Finding the biaxial strain in the (001) plane that gives InNi2Sn (Heusler) its target in-plane stress

The question for InNi2Sn (Heusler) is at which biaxial strain in the (001) plane its in-plane stress reaches -1.212 GPa, within 0.200 GPa. We answer it with PBE calculations in VASP. The choice is restricted to the settings we can actually run, which are -2, -1, +1 and +2 %.

The first run, at +1 %, gives 1.171 GPa. So far the result is too high. We know that more stretching needs more tensile stress, so that points to -2 % as the next setting. It gives -2.254 GPa. From the last two runs, a linear estimate lands at about -1.1 %. The closest setting we can use is -1 %. Result: -1.126 GPa. Close enough to the target of -1.212 GPa, so we are done after three runs.